The aim is a lattice parameter a of 5.76 Å (tolerance 0.02 Å) for KSnI2Br (Amm2), to be reached by varying the pressure. Calculations use PET-OMat-S in UPET. Only the settings 0, 1.5, 3 and 6 GPa are admissible for the calculations.

The first run, at 0 GPa, gives 6.00 Å.

3 GPa is chosen next because the value is too high and pressure usually shortens the lattice parameters. This run gives 5.76 Å. The search is complete after two runs, since this value matches the target within the tolerance.